# Search among crystals that contain hafnium for a chosen effective hole mass

This section describes a search among 13 crystals that contain hafnium for an effective hole mass of 1.2 mₑ, within a tolerance of 0.1 mₑ. Each candidate was calculated in turn with r2SCAN+rVV10 as implemented in VASP 6.6.1.

The following table lists the band gap of each candidate, taken from earlier calculations.

```
candidate	structure	band gap (eV)
HfPtS4	P2/m	1.0
HfSnS4	P3m1	1.5
HfGeSn2O8	Pmm2	1.5
Hf3SnO8	Pm-3m	1.1
SrHfO3	P4/mbm	4.3
HfS3	P2_1/m	1.4
LaHfNO2	Pmma	1.7
HfSnO3	cubic perovskite	2.1
HfSe2	CdI2 type	0.8
HfSn2Se3S3	Cm	0.7
Hf3SeS5	P3m1	0.9
HfS2	P4_2/nmc	1.0
ZrHfS4	P3m1	1.3
```

Among crystals that contain hafnium, a larger band gap mostly goes with a larger effective hole mass, according to earlier results. This guides which candidate to try next. Starting with HfSnO3, we obtain an effective hole mass of 0.4 mₑ. This is too low, so the next candidate should have a larger band gap. We chose SrHfO3, with a band gap of 4.3 eV, which gives 1.2 mₑ. With this result, the crystal is identified after two runs.